Search among crystals that contain selenium for a crystal with a prescribed density

Among 11 crystals that contain selenium, we searched for one with a density of 5.8 g/cm³, within 0.2 g/cm³, calculating one candidate at a time with CP2K 2026.2 at the LDA level.

For every candidate, the mean atomic mass was available beforehand and is given below.

<table>
<tr><th>candidate</th><th>structure</th><th>mean atomic mass (u)</th></tr>
<tr><td>GaInTeSe</td><td>Ima2</td><td>98</td></tr>
<tr><td>Y3BiSe2O4</td><td>Amm2</td><td>70</td></tr>
<tr><td>TeSe2</td><td>C2</td><td>95</td></tr>
<tr><td>Zn2SeS</td><td>Amm2</td><td>60</td></tr>
<tr><td>CdSeO3</td><td>R-3c</td><td>48</td></tr>
<tr><td>Zr4Te3Se3S2</td><td>P3m1</td><td>87</td></tr>
<tr><td>Tl3BiSe3</td><td>R3m</td><td>151</td></tr>
<tr><td>Hg4Te3Se</td><td>P-4m2</td><td>158</td></tr>
<tr><td>ScGeSe2I</td><td>I-4m2</td><td>80</td></tr>
<tr><td>Ca2SeO</td><td>P4/mmm</td><td>44</td></tr>
<tr><td>Mg2TeSe</td><td>I-42d</td><td>64</td></tr>
</table>

Among crystals that contain selenium, a higher mean atomic mass has mostly gone with a higher density in earlier results, and the choice of candidates is guided by this. The search starts with TeSe2, which yields a density of 6.1 g/cm³. Being too high, this led us to a candidate with a lower mean atomic mass, namely Zr4Te3Se3S2 (87 u), for which the calculation gives 5.9 g/cm³. This matches the target of 5.8 g/cm³ within the tolerance, so this crystal is the one in question.